### The minimum direct gap of BaCO3 (R3m) as a function of strain along [0001] under uniaxial stress

My aim in this section is to find the strain along [0001] under uniaxial stress at which BaCO3 (R3m) attains a minimum direct gap of 4.612 eV, to within 0.009 eV. The calculations were done with PBEsol, using Quantum ESPRESSO 7.5. Calculations are available only at the following settings: 0, +1.5, +3 and +4.5 %.

A first calculation at 0 % yields 4.675 eV. I began at one end of the range of settings, and the result there was too high. All remaining candidates lie on the opposite side, so the second run uses +3 %. It gives 4.556 eV. A straight line through the last two runs reaches the target at about +1.6 %. The nearest available setting is +1.5 %, and there I obtain 4.612 eV. That is close enough to 4.612 eV, and the search is complete.